Calculations with MACE-MPA-0 in MACE are performed on one candidate at a time to find which of 13 crystals of space group Cm that contain nitrogen has a shear modulus of 88.9 GPa, within 3.0 GPa.

Values of the volume per atom are available from earlier calculations for all candidates and are collected in the table below.

```json
[
  {"candidate": "AlGaIn4N6", "volume per atom (Å³)": 14.248},
  {"candidate": "Al4In2As3N3", "volume per atom (Å³)": 17.798},
  {"candidate": "HfTaNbN3", "volume per atom (Å³)": 11.051},
  {"candidate": "Al3GaIn2N6", "volume per atom (Å³)": 12.405},
  {"candidate": "ScAl3Ga2N6", "volume per atom (Å³)": 11.545},
  {"candidate": "Al4PN3", "volume per atom (Å³)": 12.886},
  {"candidate": "TiTaNb5N7", "volume per atom (Å³)": 10.796},
  {"candidate": "TiTa5N3", "volume per atom (Å³)": 13.340},
  {"candidate": "Ta2W3N5", "volume per atom (Å³)": 10.290},
  {"candidate": "HfTaNb5N7", "volume per atom (Å³)": 11.211},
  {"candidate": "Zr2Hf4CN5", "volume per atom (Å³)": 11.935},
  {"candidate": "ZrTaNb5N7", "volume per atom (Å³)": 11.302},
  {"candidate": "NbVN2", "volume per atom (Å³)": 9.956}
]
```

For crystals of space group Cm that contain nitrogen, it is known from earlier results that the shear modulus is mostly lower where the volume per atom is larger. This relation served as a guide in the search.

1. For Ta2W3N5, the first crystal calculated, the shear modulus comes out as 141.2 GPa.
2. This result is too high, so a crystal with a larger volume per atom is taken next: Al4PN3, with a volume per atom of 12.886 Å³. It gives 70.8 GPa.
3. The last two results, joined by a straight line, indicate a volume per atom of approximately 12.219 Å³. The candidate closest to this, Al3GaIn2N6 (12.405 Å³), gives 87.5 GPa.

This crystal is therefore the one that was sought, and the search was concluded after three runs.